Among 17 crystals of space group P-3m1, we seek one with a longitudinal speed of sound of 2.692 km/s within 0.200 km/s. The calculations use PET-OMAD-S as implemented in UPET 0.3.1, one candidate at a time. Known values of the volume per atom, from earlier calculations, are listed for each candidate in the table.

| candidate | volume per atom (Å³) |
|---|---|
| Si3C | 14.524 |
| CuAuSb2 | 20.877 |
| Nb4W5 | 16.454 |
| ScGaInN3 | 11.040 |
| TiMoN2 | 9.613 |
| In6Sb5P | 26.155 |
| Cs3BrCl2 | 35.136 |
| Ba3ZnCd2 | 34.618 |
| BaSrO2 | 18.320 |
| Zr2TaC2N | 11.759 |
| ZnPb2Te2S | 26.978 |
| W2MoO9 | 13.733 |
| Y3Ag2Ir | 21.432 |
| HfTiTaN3 | 10.396 |
| CaMg2N2 | 13.041 |
| SnPb2Se3 | 27.749 |
| AlIn2N3 | 11.124 |

Among crystals of space group P-3m1, those with a larger volume per atom mostly have a lower longitudinal speed of sound, according to earlier results. The search uses this trend.

In6Sb5P is calculated first. The result is 3.317 km/s. The result is too high. We therefore pick a crystal with a larger volume per atom: SnPb2Se3, at 27.749 Å³. It gives 3.159 km/s. A straight line through the last two results puts the target at a volume per atom of about 32.460 Å³. Among the remaining candidates, Ba3ZnCd2 comes nearest, at 34.618 Å³. It gives 2.704 km/s. The target, 2.692 km/s, is thus met by this crystal. In total the search took three runs.